# The biaxial strain in the (001) plane at which Sc5AlIn2N8 (P2) reaches a desired density

At which biaxial strain in the (001) plane does the density of Sc5AlIn2N8 (P2) reach 5.625 g/cm³, within 0.010 g/cm³? Calculations with PBEsol in VASP answer this. We can compute the crystal only at -2.25, -1.5, -0.75 and 0 %.

Starting at 0 %, we get 5.495 g/cm³. So far the result is too low, and physics points the way: stretching a crystal usually lowers its density. The search therefore tries −1.5 % and obtains 5.623 g/cm³. That meets the target of 5.625 g/cm³ within the tolerance, so no further runs are needed.